The electron affinity across single layers and the search for a match

The question here is which of 12 single layers has an electron affinity of 3.863 eV to within 0.100 eV. We calculate the electron affinity candidate by candidate with rSCAN, using VASP. We start from the band gap values of the candidates, which earlier calculations have already provided.

| candidate | band gap (eV) |
|---|---|
| AlP | 2.771 |
| AlSb | 1.210 |
| BN | 5.214 |
| GaTe | 1.761 |
| CuI | 2.593 |
| SnI2 | 2.305 |
| MgBr2 | 4.303 |
| AlAs | 1.975 |
| ZrSe2 | 1.068 |
| AlN | 3.402 |
| Mg2BrCl3 | 4.346 |
| SnSeS | 1.203 |

For single layers, earlier results indicate that the electron affinity is mostly smaller where the band gap is larger. We rely on this when choosing candidates.

First in line is ZrSe2. Its electron affinity is 5.603 eV. The value lies above the target, so we move to AlP, whose larger band gap of 2.771 eV should help. It gives 2.828 eV. Drawing a straight line through the last two points, we expect the target at a band gap of roughly 2.136 eV. AlAs, at 1.975 eV, is the nearest of those remaining and gives 3.488 eV. A straight line through the last two results puts the target at a band gap of about 1.523 eV. Of the candidates left, GaTe comes nearest, with 1.761 eV, and it gives 3.784 eV. The search ends with GaTe, which gives 3.784 eV and so meets the target after four runs.